Finding a desired density among crystals that contain molybdenum

This search covers 12 crystals that contain molybdenum. We seek a density of 7.33 g/cm³ within 0.30 g/cm³. Each candidate is calculated in turn with PET-OMat-S in UPET 0.3.1. The table lists the mean atomic mass of each candidate, which is already known.

| candidate | structure | mean atomic mass (u) |
|---|---|---|
| Ti2Mo2CN | I-4m2 | 52.28 |
| Ta2NbMoC3 | Pm | 83.83 |
| Li12MoTeN8 | P-4m2 | 19.04 |
| TiNbMo2 | Imm2 | 83.17 |
| Ni2Mo3 | C2/m | 81.05 |
| InMo3Se3 | P6_3/m | 91.37 |
| Nb2W2Mo3 | R3m | 120.19 |
| In2FeCu4Mo | R-3m | 79.45 |
| MoSi2C3 | P6_3mc | 31.36 |
| K2OsMoO6 | P4/mmm | 46.04 |
| TaMoN2 | P3m1 | 76.23 |
| Ta2Mo8Si3Ge3 | C2 | 89.48 |

In earlier results for crystals that contain molybdenum, a higher density mostly comes with a higher mean atomic mass. Candidates are chosen with this in mind.

1. The first candidate is K2OsMoO6. Its density comes out at 6.23 g/cm³.
2. Since the value is too low, we try Ti2Mo2CN. Its mean atomic mass of 52.28 u is higher. The result is 6.80 g/cm³.
3. Below the target, the search moves to a higher mean atomic mass and takes TaMoN2 (76.23 u). This gives 10.07 g/cm³.

We report a negative result. Based on the data and the selection rule, the sought crystal should have a mean atomic mass from 52.28 u to 76.23 u. The remaining candidates all lie outside this interval. Ti2Mo2CN came closest, with 6.80 g/cm³.